At which strain along [100] under uniaxial stress does the volume per atom of TaGe2 (I4/mmm) reach 15.95 Å³, within 0.01 Å³? Calculations with PBEsol in VASP 6.6.1 answer this. Calculations can be done at 0, +1, +2 and +3 % and at no other setting.

The first run, at +3 %, gives 16.09 Å³. It is known that stretching a crystal usually gives it more volume. With the current value too high, the search continues at +2 %, which yields 16.03 Å³. A linear estimate from the last two runs puts the target at about +0.7 %. The nearest available setting, +1 %, gives 15.96 Å³. The result lies close enough to 15.95 Å³, so the search stops after three runs.